Our task is to find, among 15 crystals with the half-Heusler structure, a crystal with a Grüneisen parameter of 1.566, within 0.020. Each candidate gets its own PBEsol calculation in Quantum ESPRESSO.

Earlier calculations already give the Debye temperature of each candidate, so we list them here.

| candidate | elastic Debye temperature (K) |
|---|---|
| ZrPtSi | 339.08 |
| YAuPb | 212.74 |
| YZnPb | 163.72 |
| YPtSb | 273.63 |
| TaNiSi | 381.93 |
| HfPtSi | 304.77 |
| ScAuSn | 278.16 |
| LiZnAs | 387.59 |
| MgPdSb | 267.24 |
| MgNiAs | 366.42 |
| LiMgN | 888.35 |
| LiZnSb | 288.63 |
| CaMgGe | 358.90 |
| NbRuSb | 347.48 |
| NaAlGe | 384.46 |

Here the Debye temperature helps us. For crystals with the half-Heusler structure, earlier results show that a higher Debye temperature mostly means a smaller Grüneisen parameter, so we pick candidates accordingly.

First up is NaAlGe. It comes out at 1.367. That lands too low. We choose MgPdSb, which has a lower Debye temperature of 267.24 K, and get 1.771. A straight line through the last two results puts the target at a Debye temperature of about 326.72 K. Of the crystals left, ZrPtSi comes nearest, at 339.08 K, and gives 1.566. This crystal meets 1.566, and we need to look no further.